Objective: identify which of 15 crystals of four elements has a Young's modulus of 291.28 GPa, within 10.00 GPa. The Young's modulus is calculated with PET-OMat-S in UPET, one candidate at a time. Mean nearest-neighbour distance for each candidate, from earlier calculations:

```
candidate            mean nearest-neighbour distance (Å)
Fe3Ni5PdPt3 (Pm)                                   2.534
Mg2ZnCdS4 (P3m1)                                   2.441
Li2Y2MgSn (P-6m2)                                  2.963
TiGa3In2Sb6 (Pmm2)                                 2.733
TiTaCrN3 (P3m1)                                    2.112
ZrNbMo2N4 (P2/m)                                   2.205
Pd3PtIr2Ge3 (Pm)                                   2.505
FeRuSb2O6 (R3)                                     2.051
Al6CoAg4Pt (P4/mmm)                                2.702
K4Li2AsP (Amm2)                                    2.916
CuAuPd4Sn2 (Amm2)                                  2.781
YSc2In2N5 (I4mm)                                   2.283
MgHg4Te2Se3 (R3m)                                  2.735
KEuNi2As2 (P-3m1)                                  2.659
Cd2HgTe2S (P3m1)                                   2.723
```

Within crystals of four elements, earlier results link a larger mean nearest-neighbour distance to a lower Young's modulus in most cases. The selection relies on this. The search starts with Mg2ZnCdS4, which gives 55.21 GPa. Since the value falls short of the target, TiTaCrN3 is chosen next for its smaller mean nearest-neighbour distance of 2.112 Å. Result: 296.26 GPa. This crystal satisfies the requirement, so no further candidates are checked. Total: two runs.